We look for the biaxial strain in the (001) plane that brings the static permittivity of SiO2 (rutile) to 10.2, with a tolerance of 0.2. The calculations use PBE as implemented in VASP. Runs are only possible at the following settings: -3, -1.5, 0, +1.5 and +3 %.

A first calculation at 0 % yields 11.5.

Since the result is too high and the direction is not yet known, a second run at +3 % is needed. It yields 16.6.

The result went in the wrong direction. A run at −1.5 %, on the other side, gives 10.6.

The step helped, though not enough. Continuing to −3 % gives 10.1.

That is within the tolerance, so the search stops here.

Here are all of the runs from this part, in the order in which they were made.

```
strain (%)  static relative permittivity
0                                   11.5
3                                   16.6
−1.5                                10.6
−3                                  10.1
```